The search looks among 10 films with (110) faces for one with an electron affinity of 4.61 eV, to within 0.06 eV. Candidates are calculated one after the other with LAK in VASP 6.6.1. The calculations start from structures that had already been relaxed with PBEsol. The candidates and their band gap, as found in earlier calculations, are as follows.

| candidate | crystal structure | film | band gap (eV) |
|---|---|---|---|
| TiSiO4(110) | Imm2 | 4.9 Å | 0.736 |
| RbCl(110) | CsCl type | 16.5 Å | 5.169 |
| In2SbAs(110) | – | 9 Å, Sb at the surface | 0.990 |
| AlIn2N3(110) | – | 11 Å, Al at the surface | 0.764 |
| Si4PN3O2(110) | – | 9 Å, P at the surface | 2.439 |
| BAs(110) | zinc blende | 6.8 Å | 0.876 |
| CdS(110) | – | 10 Å, S at the surface | 2.254 |
| SiSn(110) | zinc blende | 12.7 Å, H-capped | 1.538 |
| YSc4N5(110) | I4/m | 10.2 Å | 1.051 |
| SiGe(110) | zinc blende | 9.8 Å, H-capped | 1.672 |

In earlier results for films with (110) faces, band gap and electron affinity have mostly moved in opposite directions, a larger band gap going with a smaller electron affinity. This helps decide which candidate to try.

The first candidate is SiSn(110), with an electron affinity of 3.18 eV. Too low, so TiSiO4(110) is tried next, with a smaller band gap of 0.736 eV. Its result is 5.65 eV. A linear estimate places the target at a band gap of about 1.074 eV. The nearest candidate still available is YSc4N5(110), with 1.051 eV, and its result is 3.11 eV. On a straight line through the two latest results, the target corresponds to a band gap near 0.865 eV. Next is BAs(110), the closest of those left at 0.876 eV. It gives 4.65 eV. That matches the target of 4.61 eV, and the search stops with this crystal.